## Pressure needed for a chosen lattice parameter a in HfAlWC (P-6m2)

We look for the pressure at which HfAlWC (P-6m2) has a lattice parameter a of 3.124 Å, within 0.002 Å. The runs use PET-OMat-S in UPET. The available settings are 0, 2, 4 and 8 GPa. No other settings can be run.

The first run, at 0 GPa, gives 3.138 Å.

Because pressure usually shortens the lattice parameters, a result that is too high calls for a move toward 2 GPa. That run gives 3.125 Å.

The value is close enough. The search ends after two runs.